To find which of 11 crystals that contain scandium reaches a band gap of 1.136 eV within 0.100 eV, the candidates are calculated in turn with PBE in VASP. Before the search begins, the formation energy of each candidate is taken from earlier calculations and listed in the table that follows.

```
candidate	formation energy (eV/atom)
Sc2AlBiO6 (R-3)	-2.68
Sc2Ru2SiGe (Pmn2_1)	-0.79
NaScZr2O6 (I-42m)	-3.04
Y2Sc3Al3N8 (Cm)	-1.41
CaSc2SnO6 (R-3)	-2.82
ScNbO4 (I-4m2)	-3.00
Sc2VS4Cl2 (I4/mmm)	-1.34
ScBi (rock salt)	-0.68
Sc2AlSb3 (P-6m2)	-0.51
ScIr6AsP3 (P-6)	-0.52
ScGaInAs3 (I4mm)	-0.42
```

Previous results for crystals that contain scandium point to a common trend, in which candidates with a higher formation energy mostly have a smaller band gap. This trend is used to pick the next candidate. For the first candidate, ScBi, the calculation gives 0.000 eV. Because the value is too low, the search turns to Sc2VS4Cl2, which has a lower formation energy (−1.34 eV/atom). The calculation gives 0.263 eV. The last result falls short of the target, so Y2Sc3Al3N8 is calculated next, with a lower formation energy of −1.41 eV/atom. It gives 0.941 eV. Since the value is too low, a candidate with a lower formation energy is chosen next. This is Sc2AlBiO6, whose formation energy is −2.68 eV/atom, and its result is 2.862 eV. At this point the workflow stops. The rule used to choose candidates, together with the results gathered, places the wanted formation energy between −2.68 eV/atom and −1.41 eV/atom. None of the candidates not yet computed has a value in that interval, so no further run is started. The nearest result was that of Y2Sc3Al3N8, 0.941 eV.